The question addressed here is which of 11 crystals that contain gallium has a volume per atom of 13.6 Å³, within 0.7 Å³. The volume per atom is calculated with PBE+D4 in CP2K 2026.2 for one candidate at a time. For all candidates the mean atomic mass is known in advance, as the following table shows.

```
candidate   structure  mean atomic mass (u)
AlGaAg2O4          Pc                    47
Ga7SbAs7P          Cm                    73
GaTe            P-6m2                    99
Al2GaInSb4         Pm                    91
Ga4BiSb3        P-4m2                   107
Ga2TeSe         P-6m2                    87
Al3Ga3SbN5         Cm                    40
GaS              R-3m                    51
GaTlS2          P-6m2                    85
Al5Ga3N8          P-4                    29
GaInO3           C2/m                    47
```

Among crystals that contain gallium, a higher mean atomic mass has mostly gone together with a larger volume per atom in earlier results, which provides a guide for the search.

The search begins with Ga7SbAs7P, whose volume per atom comes out as 23.2 Å³. With the value too high, the next choice is Al3Ga3SbN5, which has a lower mean atomic mass of 40 u and gives 13.4 Å³. This crystal thus meets the target of 13.6 Å³, which concludes the search.